Which of the crystals of space group R-3m has the wanted c-axis lattice thermal conductivity at 300 K

One of 13 crystals of space group R-3m is to be found whose c-axis lattice thermal conductivity at 300 K is 111.75 W/(m K), to within 2.00 W/(m K). PET-MAD-S 1.6 calculations in UPET 0.3.1 treat one candidate at a time. Each candidate's mean atomic mass, known in advance, is given below.

\begin{tabular}{lr}
\hline
candidate & mean atomic mass (u) \\
\hline
B & 10.81 \\
KTlO2 & 68.87 \\
SiGe & 50.36 \\
ZnSiN2 & 30.37 \\
RbTlO2 & 80.46 \\
GaAlN2 & 31.18 \\
InCuO2 & 52.59 \\
SiGe5N8 & 35.95 \\
Sc3AlN4 & 27.23 \\
NaInSe2 & 73.94 \\
CdCN2 & 38.11 \\
MgPbSe2 & 97.36 \\
Ba2AuClO2 & 89.85 \\
\hline
\end{tabular}

In earlier results for crystals of space group R-3m, mean atomic masses and c-axis lattice thermal conductivities at 300 K mostly move in opposite directions. A higher mean atomic mass thus suggests a lower c-axis lattice thermal conductivity at 300 K.

The search starts with ZnSiN2, which gives 6.42 W/(m K).

The result is below the target. A lower mean atomic mass is needed, so B (10.81 u) comes next and gives 111.97 W/(m K).

This matches the target of 111.75 W/(m K), so this crystal is the one sought. The search ends after two runs.